The question here is which biaxial strain in the plane normal to [001] sets the band gap of PbO (P4/nmm) to 1.19 eV, within 0.01 eV, and we answer it with PBE+D3(BJ) calculations in the unnamed plane-wave code. Only the settings -3, -2.4, -1.8, -1.2 and 0 % are open to calculation.

The search begins at -1.8 %, where the result is 1.14 eV. The result falls short of the target, but one run alone does not indicate the direction. A second run at -1.2 % gives 1.19 eV. The run at -1.2 % gives 1.19 eV, which meets the target of 1.19 eV. The search takes two runs.